# Finding the biaxial strain in the (0001) plane that gives TaW3SeS7 (P3m1) a chosen strain normal to the plane

We want to know at which biaxial strain in the (0001) plane the strain normal to the plane of TaW3SeS7 (P3m1) reaches 1.255 %, within 0.100 %. We answer this with rev-vdW-DF2 calculations in CP2K. Runs are available at -3, -1.5, +1.5 and +3 % and at no other settings.

A first calculation at +1.5 % returns -0.585 %. The value obtained so far is too low. Since a crystal that is stretched in a plane usually gets thinner across it, the next run uses -1.5 %, which gives 0.590 %. Drawing a straight line through the last two points puts the target near -3.2 %. We run the closest available setting, -3 %, and obtain 1.196 %. That is within the tolerance, and the search stops here, after three runs in total.